A search among crystals of space group P-6m2 that contain silicon for a given density

Among 12 crystals of space group P-6m2 that contain silicon, the target is a density of 6.082 g/cm³ to within 0.200 g/cm³. Calculations use PET-OMat-S in UPET and treat one candidate at a time. Already available is the mean atomic mass of every candidate, as shown below.

| candidate | mean atomic mass (u) |
|---|---|
| Sc2CoSiP4 | 37.6 |
| Ce2NiSi3 | 70.5 |
| Pd4SiGe | 87.7 |
| Co2Ni2SiGe | 56.0 |
| Sc2CoSiN4 | 29.1 |
| NdFeAuSi3 | 80.2 |
| Ti4ZnSiC2 | 38.6 |
| Co4SiGe | 56.1 |
| Fe2SiSn | 64.6 |
| SiC | 20.0 |
| TiCo6Si3Ge3 | 54.1 |
| Sc2CoSiAs4 | 59.6 |

Earlier results for crystals of space group P-6m2 that contain silicon show that those with a higher mean atomic mass mostly have a higher density. This guides the choice of candidates.

The first candidate is Sc2CoSiN4, with a density of 4.187 g/cm³.

That is too low, so a crystal with a higher mean atomic mass comes next: Ti4ZnSiC2, with a mean atomic mass of 38.6 u. It gives 4.778 g/cm³.

From a straight line through the last two points, the target lies at a mean atomic mass of about 59.6 u, so Sc2CoSiAs4, the nearest remaining candidate at 59.6 u, is next and gives 4.156 g/cm³.

Against expectation, Sc2CoSiAs4 moves the result away from the target. The mean atomic mass is therefore not the only factor, and further candidates follow. Since the value is below the target, the next candidate has a higher mean atomic mass: NdFeAuSi3 at 80.2 u, giving 7.995 g/cm³.

A linear estimate from the last two results points to a mean atomic mass near 69.9 u. The closest remaining candidate is Ce2NiSi3, at 70.5 u, with 6.104 g/cm³.

This is the crystal the search was looking for.